This workflow searches 11 crystals that contain magnesium for one whose transverse speed of sound equals 2.7 km/s to within 0.1 km/s, calculating candidates one after another with PBEsol in VASP. The following table gives the volume per atom of the candidates, taken from calculations made earlier.

| candidate | structure | volume per atom (Å³) |
|---|---|---|
| Mg3Cd | P6_3/mmc | 21.12 |
| MgAs2O6 | C2/m | 12.44 |
| LiMgRhSn | F-43m | 15.97 |
| BaMg2 | P6_3/mmc | 32.36 |
| MgHfAs2 | I-42d | 27.07 |
| MgCdHgS3 | P3m1 | 24.25 |
| MgHgSe2 | P-4m2 | 27.51 |
| Mg2Ge | antifluorite | 21.44 |
| Mg2AgAuSb2 | P-4m2 | 22.48 |
| MgZn3Se4 | P3m1 | 23.30 |
| CaMgC2O6 | R-3 | 10.62 |

Among crystals that contain magnesium, earlier results show that those with a larger volume per atom mostly have a lower transverse speed of sound. This guides the choice of the next candidate.

Starting the search, MgHfAs2 is calculated first and gives 1.4 km/s.

This is too low, so the next candidate should have a smaller volume per atom. The choice is LiMgRhSn, whose volume per atom is 15.97 Å³, and it gives 2.7 km/s.

The result matches the target of 2.7 km/s within the tolerance, so the search stops with this crystal.